# Locating a wanted minimum direct gap among crystals of three elements

Among 16 crystals of three elements, the aim is to find a crystal with a minimum direct gap of 4.84 eV, within 0.20 eV. The calculations use PBE0@PBE in GPAW and treat one candidate at a time. The crystal structures had been relaxed with r2SCAN before these calculations. The table below gives the known mean atomic mass of each candidate.

```
candidate	mean atomic mass (u)
ZnGeP2 (I-42d)	50.0
MgZnO2 (R-3m)	30.4
Al2SbP (R3m)	51.7
Ga3As2P (Cc)	65.0
AgAsO3 (R3m)	46.2
MgZrO3 (cubic perovskite)	32.7
Zr3Hf2O10 (C2/m)	52.7
WMoO6 (Imma)	47.0
Al2SbAs (R3m)	62.7
In5As2P3 (Cm)	81.7
Cd3TeSe2 (P3m1)	103.8
HfSn3O8 (P2)	55.2
RbCaF3 (cubic perovskite)	36.5
LiNO3 (R-3c)	13.8
MgSb2O6 (P4_2/mnm)	40.4
KBiS2 (R-3m)	78.0
```

Since earlier results for crystals of three elements show that those with a higher mean atomic mass mostly have a smaller minimum direct gap, the mean atomic mass of each candidate offered a guide to where its minimum direct gap would lie. The first result is that of Zr3Hf2O10: 6.28 eV. The result lies above the target. The next candidate therefore has a higher mean atomic mass: Ga3As2P, at 65.0 u, which gives 2.37 eV. A straight line through the last two results puts the target at a mean atomic mass of about 57.2 u. Of the candidates left, HfSn3O8 comes nearest (55.2 u), and it gives 4.88 eV. The search ends here, as this crystal is the one that was looked for.